We look for a crystal among 10 crystals of three elements whose minimum direct gap is 0.58 eV, to within 0.10 eV. Each candidate is calculated in turn, using r2SCAN+rVV10 in VASP. All calculations start from structures that PBEsol had already relaxed. The table below lists the mean atomic mass of each candidate, which is already known.

\begin{tabular}{lrr}
\hline
candidate & structure & mean atomic mass (u) \\
\hline
GaAlAs2 & P3m1 & 62 \\
TlBiTe2 & R-3m & 167 \\
Hf2SN2 & P6\_3/mmc & 83 \\
HfTiO4 & P2\_1/m & 48 \\
GaAlSb2 & P3m1 & 85 \\
ZrSO & P2\_13 & 46 \\
Hf3Sn3N8 & R-3m & 72 \\
Ca2SbCl & P3m1 & 59 \\
ScBN2 & R3m & 21 \\
LuNbO4 & I4\_1/amd & 55 \\
\hline
\end{tabular}

For crystals of three elements, earlier results link the mean atomic mass and the minimum direct gap. Where the mean atomic mass is higher, the minimum direct gap is mostly smaller. This guides the selection.

The search begins with ZrSO, which gives a minimum direct gap of 3.50 eV.

The target is lower than this result. A candidate with a higher mean atomic mass is therefore chosen. TlBiTe2, at 167 u, gives 0.45 eV.

The target is higher than this result. A candidate with a lower mean atomic mass is therefore chosen. GaAlSb2, at 85 u, gives 0.50 eV.

This crystal fulfils the target of 0.58 eV. The search is complete.